Which of 11 crystals of space group P-6m2 has a density of 5.967 g/cm³, within 0.200 g/cm³? To find out, we calculate the density for one candidate after another with PBE in Quantum ESPRESSO.

We already have the mean atomic mass for all candidates, and it is listed here.

```
candidate   mean atomic mass (u)
Al3Cu3Ru2                     59
KCdCO3F                       33
Sr2Ag2PbAs                   112
Mg2TeS                        52
V4Ga2PN                       49
LaZnAg                       104
InCu2Sn                       90
TaCrC2                        64
NbVN2                         43
Co2PdRuGe2                    78
Al3Ni2Cu3                     49
```

For crystals of space group P-6m2, earlier results suggest that the mean atomic mass and the density mostly rise together, so those with a higher mean atomic mass tend to have a higher density. This guides the choice.

The first candidate is Al3Cu3Ru2, and its density comes out as 6.731 g/cm³. The target lies below this value. The next crystal should have a lower mean atomic mass, and V4Ga2PN, at 49 u, is chosen. Its result is 6.060 g/cm³. This is the crystal we were looking for, so the search ends here, after two runs.